Which pressure puts the change in volume per atom of SrZrAl2O6 (P4/mmm) where I want it

I am searching for the pressure that brings the change in volume per atom of SrZrAl2O6 (P4/mmm) to -2.964 %, within 0.100 %. Each run is a MACE-MPA-0 calculation in MACE. The settings open to me are 2, 4, 6 and 8 GPa, and nothing else.

Run 1 at 4 GPa: -2.062 %. Too high. With a single point I cannot tell the direction, so I tried 2 GPa as well and got -1.064 %. The last two runs, joined by a straight line, point to about 5.8 GPa. The closest I can take is 6 GPa, which gives -3.002 %. That matches -2.964 % within tolerance. Done.